A search of crystals of space group P-4m2 by mean nearest-neighbour distance

Which of 14 crystals of space group P-4m2 has a mean nearest-neighbour distance of 2.7757 Å, within 0.0200 Å? To find out, I calculated the mean nearest-neighbour distance for one candidate at a time. I used rVV10 in the unnamed code. The following table gives the mean atomic mass of each candidate, which is already known.

```
candidate      mean atomic mass (u)
SiGe3                            61
Ge3Sn                            84
ZnCoS2                           47
GaAlP2                           40
AlBP2                            25
Pb2SO                           116
TiAl2GaAs4                       59
TiAl2GaSb2As2                    71
ZnCoSe2                          71
TiAl2GaSb4                       82
Pb2SeO                          127
ZnCoTe2                          95
AlInP2                           51
GeSn3                           107
```

Earlier results for crystals of space group P-4m2 show a trend. Those with a higher mean atomic mass mostly have a larger mean nearest-neighbour distance. We use this to guide the choice.

The search begins with AlBP2. Its mean nearest-neighbour distance is 2.1360 Å.

The last result is below the target. So I looked for a higher mean atomic mass. Pb2SeO has a mean atomic mass of 127 u and gives 2.7774 Å.

The target of 2.7757 Å is met within the tolerance. The search over crystals took two runs.